Which of the crystals that contain tin came closest to the wanted elastic constant C13

Which of 11 crystals that contain tin had an elastic constant C13 of 150 GPa, within 5 GPa? To find out, we calculated the elastic constant C13 of one candidate at a time, using PET-OMat-S in UPET. Before starting, we collected the volume per atom of every candidate from earlier calculations, as shown in the following table.

```
candidate   structure  volume per atom (Å³)
CsNaSnN2        P-4m2                  22.6
In2AgAuSn2      P-6m2                  24.3
Mn6SnBi         P-6m2                  13.8
Co6GeSnC2      P4/mmm                  10.9
Zr2Fe4SnC      P4/mmm                  13.4
Si9Sn             I-4                  21.6
NiCuSnBi         P3m1                  19.5
Si7SnC8          P3m1                  11.2
In2Pd9Sn        P-3m1                  16.5
SnC              R-3m                  17.0
In2CuAuSn4      P-3m1                  26.5
```

Among crystals that contain tin, a larger volume per atom had mostly gone together with a lower elastic constant C13 in earlier results. This pattern helped us decide which candidate to try.

We started with In2CuAuSn4. Its elastic constant C13 was 26 GPa. The result was below the target. We therefore picked Zr2Fe4SnC, with a smaller volume per atom of 13.4 Å³, and got 150 GPa. The value lay within the tolerance, so this crystal was the one, and the search was complete after two runs.